**The band gap of Al2GaN3 (I4/mmm) as a function of strain along [100] under uniaxial stress**

The question here is which strain along [100] under uniaxial stress gives Al2GaN3 (I4/mmm) a band gap of 2.520 eV, within 0.007 eV, and we settled it with PBEsol calculations in VASP 6.6.1. Calculations are available only at 0, +1, +2 and +3 %, so the answer is limited to these settings.

Starting at +3 %, we obtain 2.362 eV. With the first run at an extreme setting giving too low a value, there was only one way to go, and +1 % was run next, giving 2.539 eV.

Between +1 % and +3 % the value passes the target, so +2 % is chosen next. The result is 2.521 eV. With this the target of 2.520 eV is met within the tolerance, and the search is complete. Interpolated between the calculated points, the value would be exactly 2.520 eV at around +2.01 %.